## Target formation energy among crystals of space group I4_1md

A crystal with a formation energy of −2.129 eV/atom, within 0.100 eV/atom, is sought among 14 crystals of space group I4_1md. One candidate at a time is calculated with SevenNet-l3i5 in SevenNet. The table gives the known mean atomic mass for every candidate.

\begin{tabular}{lr}
\hline
candidate & mean atomic mass (u) \\
\hline
SiCO4 & 17 \\
NdAlGe & 81 \\
WP & 107 \\
HfTiO4 & 48 \\
TiSiO4 & 23 \\
LaAlGe & 80 \\
GaIrO4 & 54 \\
GeSnO4 & 43 \\
Ba2S3 & 74 \\
SiGeO4 & 27 \\
MgZnF4 & 28 \\
SnSiO4 & 35 \\
TiTaO4 & 49 \\
Ga2TeS2 & 66 \\
\hline
\end{tabular}

We rely on a trend found in earlier results for crystals of space group I4_1md. A higher mean atomic mass there mostly comes with a higher formation energy. This trend informs which candidate to try.

1. For GaIrO4, the first candidate, the formation energy is −1.144 eV/atom.
2. Too high a result calls for a lower mean atomic mass. The candidate SiGeO4, at 27 u, gives −2.086 eV/atom.

The result agrees with the target of −2.129 eV/atom within the tolerance. This crystal is the one looked for.